For NiCu9Pt2 (P4/mmm), the shear strain between [001] and [100] is varied until the mean nearest-neighbour distance reaches 2.5284 Å within 0.0020 Å. All runs use PBEsol in Quantum ESPRESSO 7.5. Runs are available only at the following settings: 0, +1.2, +2.4 and +3.6 %.

The initial run is made at +3.6 % and gives 2.4925 Å. With the first run at an end of the range and its value too low, only one direction is left to explore. The workflow continues with +1.2 %: 2.5205 Å.

From the last two runs, a linear estimate places the target at about +0.5 %. At 0 %, the nearest setting available, the result is 2.5280 Å. The target of 2.5284 Å is met within the tolerance after three runs.